Finding the biaxial strain in the (001) plane that gives MgGeSb2 (Pna2_1) the wanted strain normal to the plane

We're searching for the biaxial strain in the (001) plane that gives MgGeSb2 (Pna2_1) a strain normal to the plane of -0.7 %, plus or minus 0.1 %, by running PET-OMat-S+D3(BJ) in UPET at several settings. The set of possible runs is limited to -1, -0.5, +0.5 and +1 %.

Our first setting is +0.5 %, and it gives -0.3 %.
The value so far is too high. We know that a crystal that is stretched in a plane usually gets thinner across it, so the next setting should lie on the side that corrects this. That points to +1 %, which gives -0.7 %.
That meets the target: at +1 % we get -0.7 %, after two runs in total.